# Finding a crystal of the required band gap among crystals that contain zirconium

Aim: find among 8 crystals that contain zirconium one whose band gap is 2.27 eV, within 0.10 eV. Candidates are run one by one with WC in SIESTA 5.4.2.

From earlier work, the mean nearest-neighbour distance of each candidate is as follows.

```
candidate   structure  mean nearest-neighbour distance (Å)
Zr5HfC3N3          Cm                               2.2928
ZrHfN2           C2/m                               2.2560
BaZr2PbO6      P4/mmm                               2.2505
ZrHfSe4         P-4m2                               2.6660
Zr2NbO6         P-3m1                               2.1659
ZrSi             Cmmm                               2.7348
Zr2HfTiO8        C222                               2.0080
Sr3ZrTi2O9      P-3m1                               2.1206
```

Earlier results for crystals that contain zirconium show that those with a larger mean nearest-neighbour distance mostly have a smaller band gap, which guides the choice here. The calculation for Zr2NbO6, the first candidate, gives 0.00 eV. That is too low, so a crystal with a smaller mean nearest-neighbour distance is next: Zr2HfTiO8, whose mean nearest-neighbour distance is 2.0080 Å. It gives 2.94 eV. On a straight line through the last two results, the target would lie at a mean nearest-neighbour distance of roughly 2.0440 Å. Among the remaining candidates Sr3ZrTi2O9 comes closest, with 2.1206 Å. It gives 2.14 eV. Stopping here. The target was 2.27 eV, and the results together with the guiding rule put the mean nearest-neighbour distance between 2.0080 Å and 2.1206 Å. No candidate still to be tried falls within that window. The nearest we got was Sr3ZrTi2O9's value of 2.14 eV.